How the share of Cd replaced by Zn sets the lattice parameter b of MgCdTe2 (R3m)

The question is simple: for which share of Cd replaced by Zn does the lattice parameter b of MgCdTe2 (R3m) come to 4.5340 Å, within a margin of 0.0090 Å? Calculations with PET-OMat-S in UPET supply the answer. The choice is limited, as the calculations can be carried out only at 0, 33.3, 66.7 and 100 %.

A first calculation at 100 % comes out at 4.4798 Å.

The search began at an extreme setting, and the result came out too low. That leaves settings on one side only. Trying 66.7 % next gives 4.5391 Å. That lies within the tolerance, and no further runs are needed.